# A step-by-step search among crystals of space group P4_2/mnm for a target minimum direct gap

We have 13 crystals of space group P4_2/mnm. We want one with a minimum direct gap of 2.17 eV, give or take 0.10 eV. Each candidate is calculated separately with r2SCAN in VASP.

For each candidate, the formation energy has been calculated before. These values are collected below.

```
candidate  formation energy (eV/atom)
AlSb                           -0.179
BeS                            -1.169
ZnS                            -0.932
SiC                            -0.277
Al3Ru                          -0.526
AlP                            -0.676
In3Ru                          -0.237
MgSb2O6                        -2.030
Tl3Ru                           0.164
ZrO2                           -3.741
Ga3Ru                          -0.400
CdS                            -0.759
AlAs                           -0.560
```

The formation energy is a good guide here. For crystals of space group P4_2/mnm, earlier results show that a higher formation energy mostly means a smaller minimum direct gap. We choose candidates with this in mind.

We start with Ga3Ru. The calculation gives 0.91 eV.

The value lies below the target. The next candidate should have a lower formation energy. BeS has -1.169 eV/atom, and it gives 4.39 eV.

By a straight line through the last two points, the target lies near -0.678 eV/atom in formation energy. AlP (-0.676 eV/atom) is nearest and gives 2.21 eV.

This is the crystal we were looking for. The search stops here.